**Search among crystals that contain lanthanum for a given c-axis product of resistivity and mean free path**

Which of 11 crystals that contain lanthanum has a c-axis product of resistivity and mean free path of 10.777 ×10⁻¹⁶ Ω m², within 0.600 ×10⁻¹⁶ Ω m²? The c-axis product of resistivity and mean free path is calculated with r2SCAN in the unnamed plane-wave code, one candidate at a time.

The volume per atom of each candidate, taken from earlier calculations, is listed below.

\begin{tabular}{lrr}
\hline
candidate & structure & volume per atom (Å³) \\
\hline
LaRu2 & P6/mmm & 22.76 \\
LaAl2As2 & P-3m1 & 22.68 \\
LaO2 & I4/mmm & 13.64 \\
LaC2 & I4/mmm & 17.13 \\
LaAu2Ge2 & I4/mmm & 20.94 \\
LaAlGa & P-6m2 & 24.70 \\
LaRuC & P4/nmm & 19.71 \\
LaAl2Ge2 & P-3m1 & 22.50 \\
LaRh2B2C & I4/mmm & 12.96 \\
LaGe2 & I4\_1/amd & 24.11 \\
LaRh2Ge2 & I4/mmm & 18.68 \\
\hline
\end{tabular}

Earlier results for crystals that contain lanthanum show that those with a larger volume per atom mostly have a larger c-axis product of resistivity and mean free path. This trend, which holds for crystals that contain lanthanum, was used to guide the choice. First run, LaAl2As2: c-axis product of resistivity and mean free path 17.590 ×10⁻¹⁶ Ω m². This is too high, so a crystal with a smaller volume per atom is taken next: LaAu2Ge2, with 20.94 Å³. It gives 14.778 ×10⁻¹⁶ Ω m². The target corresponds, by a straight line through the two latest results, to a volume per atom of about 18.46 Å³. LaRh2Ge2 is closest at 18.68 Å³. It gives 10.621 ×10⁻¹⁶ Ω m². This matches the target within the tolerance, and the search ends with this crystal.